For Hf3W3C5 (Cm), the biaxial strain in the (001) plane is sought at which the density amounts to 13.83 g/cm³, with a tolerance of 0.01 g/cm³. Calculations with PET-OMat-S in UPET serve to find it. The settings open to calculation are restricted to 0, +0.5, +1 and +1.5 %.

A first calculation is made at +0.5 %, giving 14.02 g/cm³. Because the current result is too high and stretching a crystal usually lowers its density, the search proceeds to +1 %. The value found there is 13.92 g/cm³. If the last two runs are joined by a straight line, the target is reached at about +1.45 %. The nearest setting that can be used is +1.5 %, where the value is 13.83 g/cm³. Since this falls within the tolerance, the search is complete, three runs having been made.